Which crystal, of 13 crystals of space group C2/m that contain fluorine, reaches a band gap on the k-point mesh of 1.30 eV, within 0.20 eV? Candidates are calculated singly with PBE+U in VASP. Zero stands for any gap under 0.1 eV.

Each candidate's formation energy is already known from earlier calculations, as listed below.

| candidate | formation energy (eV/atom) |
|---|---|
| RbFeCoF6 | -2.695 |
| K2Mn2O3F2 | -2.219 |
| KZnCoF6 | -2.562 |
| Rb2LiFe3F12 | -2.849 |
| LiTi2CoF11 | -3.368 |
| Rb2MgFe3F12 | -2.970 |
| KNaNiF5 | -2.502 |
| Hf2MnTlF11 | -3.660 |
| Na2V2NiF14 | -2.670 |
| Ni2Ag2F7 | -1.885 |
| Sr2Ni3F10 | -3.063 |
| Cs2LiNi3F12 | -2.383 |
| Cs2TiCo3F12 | -2.939 |

Earlier results for crystals of space group C2/m that contain fluorine suggest that a higher formation energy usually comes with a smaller band gap on the k-point mesh. The search uses this.

First: Hf2MnTlF11. Result: 4.57 eV. The result exceeds the target, so a crystal with a higher formation energy follows. Rb2LiFe3F12, with -2.849 eV/atom, gives 3.23 eV. The last result is too high. A higher formation energy points to Cs2LiNi3F12 (-2.383 eV/atom), which gives 1.14 eV. This crystal meets the target of 1.30 eV, and the search ends after three runs.